This search covers 11 crystals of space group P3m1 and looks for a Fermi velocity of 1.090 ×10⁵ m/s within 0.200 ×10⁵ m/s, using PBE as implemented in SIESTA for one candidate after another. Earlier calculations give the volume per atom for each candidate, as listed below.

```
candidate  volume per atom (Å³)
GaInSbP                  28.518
GaAuS2                   22.667
PdPtPbSb                 22.338
AlCuO2                   11.489
GaAuSe2                  27.427
CdGeN2                   14.276
GaAuO2                   14.083
CuAgPt                   15.104
GaAuTe2                  32.695
GaCuO2                   12.675
NiPdTeSe                 19.349
```

For crystals of space group P3m1, earlier results show a Fermi velocity that is mostly higher where the volume per atom is larger. We let this guide which candidate to try. First up is GaCuO2, with a result of 1.389 ×10⁵ m/s. The result is above the target. We move to a smaller volume per atom and pick AlCuO2 (11.489 Å³), which gives 1.163 ×10⁵ m/s. The result lies within the tolerance, so this crystal is the one we wanted.